Among 11 crystals that contain sulfur, one with a minimum direct gap of 2.048 eV to within 0.070 eV is sought. Each candidate in turn is calculated with HSE06@PBE in GPAW 26.7.0. The geometries come from an earlier relaxation with PBE.

For all candidates, the mean atomic mass is known beforehand. It is listed below.

```
candidate    structure  mean atomic mass (u)
Zn4Te2SeS         P3m1                 78.47
Mg3Zn2Be3S8       C2/m                 30.45
ZrS2          P4_2/nmc                 51.78
Zn4CdTe4S         Imm2                 91.64
Zn2CdHg3S6        P3m1                 86.44
LiInS2             R3m                 46.47
Sb2Te2S           C2/m                106.16
ZnCdHg2S4           Cm                 88.40
Be4CdTe4S         Imm2                 69.09
MgGeSeS            R3m                 51.99
Ba4HgSnS6        P-3m1                 88.42
```

Previous results for crystals that contain sulfur show mean atomic mass and minimum direct gap mostly moving in opposite directions, those with a higher mean atomic mass having a smaller minimum direct gap. This guides the selection.

1. The first candidate is Zn2CdHg3S6, whose minimum direct gap comes out as 1.093 eV.
2. To raise the value, a crystal with a lower mean atomic mass is needed. ZrS2, with 51.78 u, gives 2.027 eV.

The result agrees with 2.048 eV within the tolerance, which identifies this crystal as the one sought.